## Picking from crystals that contain aluminium by formation energy

Search among 13 crystals that contain aluminium for a formation energy of -0.4461 eV/atom, tolerance 0.1000 eV/atom. Each candidate run separately with r2SCAN in VASP 6.6.1.

Candidates and their mean atomic mass, known in advance:

```
candidate     structure  mean atomic mass (u)
AlGa3SbAsP2          Pm                 61.85
Lu2ScAlO6          I4/m                 51.79
Al3Rh              R-3m                 45.96
NaMgAlO3           C2/c                 20.38
ScAl2InO6            Cm                 30.97
V4AlGaBi2O16         P1                 40.60
AlCu2Ag             R3m                 65.49
AlGa2In3Sb6          P1                103.45
Al3PN2             P3m1                 23.32
Al2GaAs3             Cm                 58.08
Al2Mo            I4/mmm                 49.97
AlIn2Sb3         C222_1                103.65
Mn4AlInB4          Cmmm                 40.48
```

Earlier results on crystals that contain aluminium: mean atomic mass and formation energy mostly rise together. A higher mean atomic mass usually means a higher formation energy. This guides which candidate to try.

1. First candidate: Al3PN2. Formation energy: -1.0277 eV/atom.
2. This is below the target, so a crystal with a higher mean atomic mass is next: ScAl2InO6, with 30.97 u. It gives -2.9776 eV/atom.
3. Result for ScAl2InO6 went the wrong way. Mean atomic mass alone does not decide it. Continuing. Under target, so higher mean atomic mass next. Candidate AlCu2Ag, mean atomic mass 65.49 u. Result: -0.0660 eV/atom.
4. Linear estimate: mean atomic mass near 60.98 u. Nearest remaining candidate is AlGa3SbAsP2, at 61.85 u. Got -0.4077 eV/atom.

That matches the target of -0.4461 eV/atom. This is the crystal we looked for.